### Which of the crystals of space group R3c that contain selenium has the wanted effective electron mass

Among 8 crystals of space group R3c that contain selenium, one is wanted with an effective electron mass of 0.9 mₑ, give or take 0.1 mₑ. The effective electron mass comes from r2SCAN calculations in VASP, run for one candidate at a time.

Here are the candidates together with their band gap, as found in earlier calculations.

| candidate | band gap (eV) |
|---|---|
| K3SbSe4 | 1.810 |
| Na3AsSe3 | 1.990 |
| Ag3SeNO3 | 0.897 |
| Cu3AsSe3 | 0.501 |
| K3NbSe4 | 2.042 |
| LiTaSe3 | 0.990 |
| Au3AsSe3 | 1.340 |
| Ag3AsSe3 | 0.984 |

The choice here is guided by earlier results for crystals of space group R3c that contain selenium, where a larger band gap has mostly come with a larger effective electron mass.

Starting with K3SbSe4, the calculation gives 0.7 mₑ. That is below the target. Next comes K3NbSe4, with a larger band gap of 2.042 eV, and it gives 1.1 mₑ. Drawing a straight line through the two latest results, the target should lie near a band gap of 1.926 eV. The closest remaining candidate is Na3AsSe3 (1.990 eV), which yields 0.9 mₑ. That is close enough to 0.9 mₑ, which makes this the crystal the search was after.